## Among crystals of space group P4/mmm: a crystal with a target longitudinal speed of sound

Among 13 crystals of space group P4/mmm, the one with a longitudinal speed of sound of 7.636 km/s, within 0.200 km/s, is sought. The longitudinal speed of sound is calculated for one candidate at a time, with SevenNet-l3i5 in SevenNet 0.13.0.

For each candidate, mean nearest-neighbour distance has already been calculated. The results are given in the table.

```
candidate  mean nearest-neighbour distance (Å)
TiTaRu2                                   2.70
Cs2HgPbF6                                 2.54
Ba2GaSbO6                                 2.17
Ba2MnHgO4                                 2.28
Sr2NbRuO6                                 2.15
NiMo                                      2.61
Ba2CeNbO6                                 2.27
LaScAl2O6                                 2.01
Ti2RuMo                                   2.68
Na2TaNbO6                                 2.16
HfTaC2                                    2.27
Ca6SiSnO2                                 2.59
Ga2Ir                                     2.59
```

The choice is guided by earlier results for crystals of space group P4/mmm. In these, a larger mean nearest-neighbour distance mostly went with a lower longitudinal speed of sound.

1. A first calculation is made for Cs2HgPbF6. It gives 3.386 km/s.
2. This is too low. So a crystal with a smaller mean nearest-neighbour distance is taken next: LaScAl2O6, with 2.01 Å. It gives 7.766 km/s.

The target of 7.636 km/s is met by this crystal. The search stops here.